**The transverse strain of GaAlN2 (R3m) as a function of strain along [1-100] under uniaxial stress**

A series of PBEsol calculations in Quantum ESPRESSO was undertaken to establish the strain along [1-100] under uniaxial stress at which the transverse strain of GaAlN2 (R3m) lies within 0.020 % of 0.123 %. The runs are restricted to -1, -0.5, +0.5 and +1 %, and no other settings are available.

The initial run was made at +0.5 % and produced -0.124 %. The value obtained so far is too low. Since a crystal that is stretched in one direction usually shrinks across it, the next run was made at -1 %, which gives 0.254 %. On a straight-line estimate through the last two results, the target lies at about -0.48 %. The next run was therefore made at -0.5 %, the nearest possible setting, and gave 0.126 %. The search is therefore complete, having required three runs in total.